Which of 10 crystals that contain selenium has a minimum direct gap of 2.225 eV, to within 0.070 eV, is determined by calculating one candidate after another with rVV10 in VASP 6.6.1. All calculations were performed on structures previously relaxed with PBE. For all candidates, the mean atomic mass is available beforehand. The values are listed below.

\begin{tabular}{lrr}
\hline
candidate & structure & mean atomic mass (u) \\
\hline
NaLi2TiCuSe4 & P-42m & 51.6 \\
Ge3PbSe2S2 & Imm2 & 80.9 \\
PbSe & rock salt & 143.1 \\
NaLi2HfCuSe4 & P-42m & 66.1 \\
Sc2GeTe2Se2 & Imm2 & 82.2 \\
NaLi2ZrCuSe4 & P-42m & 56.4 \\
Sr2Zr2Se5O & Amm2 & 76.9 \\
Sc2GeTe3Se & Imm2 & 89.2 \\
GaHgSe2 & I-42m & 107.1 \\
LaCuSeO & P4/nmm & 74.4 \\
\hline
\end{tabular}

Candidates were chosen with reference to earlier results for crystals that contain selenium, which show that a higher mean atomic mass mostly goes with a smaller minimum direct gap.

A first calculation is performed for GaHgSe2 and yields a minimum direct gap of 0.576 eV.

With the result below the target, NaLi2ZrCuSe4 is selected next for its lower mean atomic mass of 56.4 u. This yields 2.267 eV.

This is within the tolerance of the target, 2.225 eV, and this crystal is therefore identified as the one sought. The search ended after two runs.